# Matching a required shear modulus within crystals of space group R-3m

Among 13 crystals of space group R-3m, one with a shear modulus of 70.67 GPa (tolerance 5.00 GPa) is sought. The shear modulus is calculated candidate by candidate using PET-OMat-S in UPET 0.3.1.

The mean nearest-neighbour distance of each candidate, known from earlier calculations, is listed below.

| candidate | mean nearest-neighbour distance (Å) |
|---|---|
| YHg | 3.17 |
| TiPdSi4 | 2.48 |
| VCr4N5 | 2.05 |
| CoRuSi2Ge2 | 2.38 |
| TiNb3Al4Ru8 | 2.65 |
| Fe6CuSn4 | 2.54 |
| RbBiTe2 | 3.32 |
| Zr2Hf2VN5 | 2.23 |
| CdFe6Si | 2.40 |
| In2AsP | 2.80 |
| MnFe4Ni2 | 2.42 |
| V7Fe6 | 2.38 |
| Sc3AlN4 | 2.19 |

The choice is guided by earlier results for crystals of space group R-3m: in these, the shear modulus is mostly lower where the mean nearest-neighbour distance is larger.

First, VCr4N5 is calculated: 122.80 GPa.

The result exceeds the target, so a crystal with a larger mean nearest-neighbour distance is needed. TiPdSi4, with 2.48 Å, gives 51.25 GPa.

Too low, so V7Fe6 is chosen next for its smaller mean nearest-neighbour distance of 2.38 Å. Its result is 69.70 GPa.

With this result the crystal sought has been found, and the search ends.